Using SevenNet-l3i5 in SevenNet, we calculate the bulk modulus of 12 crystals of space group P31m one after another until one reaches 165.93 GPa within 6.00 GPa.

Earlier calculations provide the mean nearest-neighbour distance for every candidate, as the following table shows.

```
candidate,mean nearest-neighbour distance (Å)
Al2Ga3InN6,1.9483
Sc6AsN5,2.1392
Ta2NbSi9C12,1.9236
Al6AsP5,2.3859
In6AsN5,2.2297
B6Sb3As2P,2.0828
Al6As5P,2.4381
Ga6Sb3As2P,2.4883
Si5SnC6,1.9114
TaNb2Si9C12,1.9254
Tl3As5O9,1.9225
Al6AsN5,1.9568
```

Among crystals of space group P31m, a larger mean nearest-neighbour distance mostly goes with a lower bulk modulus in earlier results. We use this trend to choose the next candidate.

A first calculation for Si5SnC6 gives 198.21 GPa. Being above the target, this points to a crystal with a larger mean nearest-neighbour distance, and B6Sb3As2P, at 2.0828 Å, yields 128.22 GPa. A linear estimate from the last two points suggests a mean nearest-neighbour distance near 1.9905 Å. The closest remaining candidate is Al6AsN5, at 1.9568 Å, giving 162.67 GPa. The result identifies this crystal as the one sought.